We want the pressure at which AlAs (zinc blende) has a volume per atom of 20.994 Å³, within 0.100 Å³. The calculations for this are done with r2SCAN in VASP 6.6.1. Only the settings 0, 2, 4 and 8 GPa can be used for the runs, so we have to pick from this list.

The first run, at 0 GPa, gives 22.866 Å³. So far the value is too high. Here some physics helps: pressure lowers the volume per atom. Following that, we try 2 GPa and get 22.306 Å³. Following a straight line through the last two runs, the target should be at about 6.7 GPa. So we try 8 GPa, the nearest available setting, and get 20.958 Å³. This result is within the tolerance, and we are done after three runs.